To find which of 9 crystals that contain oxygen has a bulk modulus of 223.9 GPa within 7.0 GPa, I calculated the bulk modulus for one candidate at a time with PBEsol in VASP.

For each candidate, the formation energy is known from earlier work. The table lists them.

```
candidate,structure,formation energy (eV/atom)
Sr3SiO,Pm-3m,-1.3736
TiSiPb2O6,Fm-3m,-2.2374
TiGeO4,Pmmm,-2.4588
PbTiO3,cubic perovskite,-2.4012
MgFeO2,P4/mmm,-1.6693
MgTiO3,C2/m,-3.0186
SrGeO3,cubic perovskite,-2.3517
Na2O,antifluorite,-1.2390
ZrHfTiSiO8,Imm2,-3.1814
```

Earlier results for crystals that contain oxygen show that those with a higher formation energy mostly have a lower bulk modulus. That is a useful guide when choosing the next candidate.

1. First up is Na2O, with a bulk modulus of 48.6 GPa.
2. That is too low, so the next candidate should have a lower formation energy: MgTiO3, with −3.0186 eV/atom. It gives 159.2 GPa.
3. To bring the value up, the next candidate needs a lower formation energy. That is ZrHfTiSiO8, with −3.1814 eV/atom, which gives 225.2 GPa.

So this crystal is the one, found after three runs.